In this section I look among 11 crystals of the CsCl type for one whose longitudinal speed of sound is 3.2 km/s, to within 0.1 km/s. Each candidate was calculated in turn with PBEsol, using GPAW. Earlier calculations provide the volume per atom of every candidate, and I collect them here.

```
candidate  volume per atom (Å³)
YCd                        25.0
FeRh                       13.2
GaRu                       13.4
CsBr                       38.3
HfOs                       16.8
ZnRh                       13.2
ZrZn                       17.8
ScAg                       19.3
LaAg                       26.5
InBr                       29.0
PtBi                       20.8
```

Among crystals of the CsCl type, a larger volume per atom has mostly gone together with a lower longitudinal speed of sound in earlier results, and I let this guide my choice.

1. The search starts with ZnRh. Its longitudinal speed of sound is 5.4 km/s.
2. The result is above the target. Moving to a larger volume per atom, I took LaAg, at 26.5 Å³, which gives 3.2 km/s.

That matches the target of 3.2 km/s, and the search among the crystals is complete.